### Looking through crystals that contain hafnium for the right formation energy

In this example we search 13 crystals that contain hafnium for one with a formation energy of -0.811 eV/atom, within 0.060 eV/atom. Each candidate's formation energy is calculated in turn with PBE in VASP. Earlier calculations provide the following values of the volume per atom for the candidates.

```
candidate,volume per atom (Å³)
HfTi2N3 (P2_1/m),10.4
HfAl (P4/mmm),18.8
Hf6Be9Ga6Ni8 (Fm-3m),12.6
HfW5CN5 (P3m1),10.6
HfTiCd2O6 (I4/m),12.2
HfCoNi (P-4m2),13.6
HfTa3C4 (C2/m),11.5
HfWC (Pnma),14.1
Zr5HfTi4Si6 (Amm2),17.5
HfTiMo2Si4 (Pmm2),15.7
HfV2Sb3 (Cmcm),20.1
Hf2Fe3Tc (P6_3/mmc),14.7
HfSi5Ge6 (P3m1),23.2
```

Earlier results for crystals that contain hafnium show that those with a larger volume per atom mostly have a higher formation energy. We use this to guide our choice.

We begin with HfSi5Ge6, which gives a formation energy of 0.138 eV/atom. We are above the target, so we go to Zr5HfTi4Si6, whose volume per atom is smaller at 17.5 Å³. This gives -0.852 eV/atom. This is within the tolerance, so this crystal is the one we were looking for.